### Ba2ZrTiO6 (Amm2): adjusting biaxial strain in the (100) plane to reach a chosen maximum zone-centre phonon frequency without LO shift

This search fixes the biaxial strain in the (100) plane for which Ba2ZrTiO6 (Amm2) reaches a maximum zone-centre phonon frequency without LO shift of 693 cm⁻¹, give or take 2 cm⁻¹. Calculations: PBE, the unnamed code. The only settings we can calculate are -2, -1, 0, +1 and +2 %.

We start at 0 % and get 681 cm⁻¹. The result lies below the target. To find out which way to go, we run at +1 % and get 692 cm⁻¹. This is within the tolerance, so the search stops here.